Which of 11 crystals that contain aluminium comes to a volume per atom of 8.7 Å³, within 0.6 Å³, was determined through successive SevenNet-0 calculations in SevenNet 0.13.0, one candidate per run. The mean atomic mass of each candidate is already known and is listed in the following table.

| candidate | mean atomic mass (u) |
|---|---|
| AlInAsP (R3m) | 61.92 |
| YAlGaN3 (P2_1) | 37.94 |
| Li3AlGa2O6 (C2/m) | 23.60 |
| AlMoB3 (Cm) | 31.07 |
| MgZrAl2O6 (Imm2) | 26.55 |
| Ti3Al8W (Amm2) | 45.27 |
| SrLiAlF6 (P-31c) | 26.17 |
| AlIn3O6 (R3) | 46.74 |
| Al2Cu2Au3Sn2 (P3m1) | 112.15 |
| Al3In3Sb2As3P (P31m) | 77.06 |
| GaAlN2 (Cm) | 31.18 |

For crystals that contain aluminium, earlier calculations indicate that the volume per atom is mostly larger where the mean atomic mass is higher. The search made use of this. The initial candidate, YAlGaN3, has a calculated volume per atom of 13.1 Å³. As the value is above the target, Li3AlGa2O6 is chosen next for its lower mean atomic mass of 23.60 u, and it gives 8.9 Å³. This crystal is therefore the one that was sought, and the search ended there.